The task was to determine at which pressure Co4RuSi10 (C2/m) has a volume per atom of 12.95 Å³ to within 0.03 Å³. I answered it with PET-OMat-S runs in UPET. Only the settings 0, 2, 4 and 8 GPa are open to me for calculations.

At 0 GPa, the first result was 13.20 Å³.

At this point the result is too high. I know that pressure lowers the volume per atom, so the next setting to try is 2 GPa. It gave 13.04 Å³.

The linear estimate from the two latest runs is 3.1 GPa. Taking the nearest setting, 4 GPa, I obtained 12.88 Å³.

I found no setting that gives 12.95 Å³ within the tolerance. The settings 2 GPa and 4 GPa are adjacent, and their results lie on either side of the target without reaching it. Of the two, 4 GPa comes closest with 12.88 Å³. Interpolating linearly, the target would be reached at about 3.1 GPa.